Mean nearest-neighbour distance of GaInO3 (C2/m) as a function of pressure

GaInO3 (C2/m): the pressure that gives a mean nearest-neighbour distance of 1.951 Å within 0.002 Å is sought. Each run uses MACE-MPA-0 in MACE 0.3.16. The grid of settings is fixed at 0, 4, 8 and 16 GPa, so every run has to use one of these.

Run 1: 0 GPa, result 1.995 Å. As pressure usually brings the atoms closer together, a value that is too high calls for a step toward 8 GPa. That run gives 1.970 Å.

Straight-line estimate: 14.1 GPa. Next run at 16 GPa, the nearest available, returns 1.950 Å. The target is met within tolerance after three runs. No further runs.